Mg3BN3 (P4/mmm): adjusting the biaxial strain in the (001) plane to obtain a set volume per atom

The aim of this part was to find the biaxial strain in the (001) plane at which the volume per atom of Mg3BN3 (P4/mmm) reached 10.834 Å³, within 0.030 Å³. To answer this, calculations were run with PBEsol in Quantum ESPRESSO 7.5. For this question, the available settings were -2, -1, 0, +1 and +2 %, and each run used one of these values.

I started at 0 %, which gave 10.674 Å³.

At this point the value was too low. From physics, stretching a crystal usually gives it more volume. Following this, +1 % was run next and gave 10.847 Å³. The result was within the tolerance, and the search ended here after two runs.